Runs with r2SCAN in the unnamed plane-wave code determine the share of Zn replaced by Mg at which Zn2TeSe (I-42d) has a mean nearest-neighbour distance of 2.5470 Å, within 0.0060 Å. Runs are possible at 0, 25, 50, 75 and 100 % only.

Starting at 25 %, the calculation gives 2.5278 Å.
That falls short of the target. To learn which way to go, a second run at 50 % follows and returns 2.5468 Å.
The value falls within the tolerance of the target, which ends the search.